The question is which biaxial strain in the (001) plane brings the strain normal to the plane of Si2GeSnO8 (P1) to -1.11 % within 0.20 %. I calculate this with r2SCAN in VASP 6.6.1. Only the settings -3, -1.5, +1.5 and +3 % can be calculated here.

The first run, at -3 %, gives 1.18 %.

The last result was too high. Since a crystal that is stretched in a plane usually gets thinner across it, the target lies toward +1.5 %, and that run gave -0.61 %.

A linear estimate from the last two runs puts the target near +2.8 %, so I run at +3 %, the closest available setting. It gives -1.44 %.

I could not find a setting within the tolerance. +1.5 % and +3 % are adjacent settings whose results bracket -1.11 %, yet both miss it. +3 % comes closest, at -1.44 %. Interpolating linearly between them puts the target at about +2.4 %.